I search for the biaxial strain in the (001) plane that brings the mean nearest-neighbour distance of TiTaW2Mo4 (P4/mmm) to 2.7345 Å ± 0.0020 Å, calculating with PET-OMAD-S in UPET. The settings I can compute are limited to 0, +0.75, +1.5 and +2.25 %.

At 0 %, the result is 2.7233 Å. My current result is too low, and stretching a crystal usually moves its atoms apart. I therefore chose +0.75 % and obtained 2.7311 Å. The last step went the right way but not far enough, so I go on to +2.25 %. It gives 2.7482 Å. The target lies between the results at +0.75 % and +2.25 %, so I run +1.5 %, between them. It gives 2.7394 Å. Outcome: no suitable setting. +0.75 % and +1.5 % are neighbouring settings whose results enclose 2.7345 Å, but each misses the tolerance. Best of the two is +0.75 % (2.7311 Å). By linear interpolation the target would be met at about +1.06 %.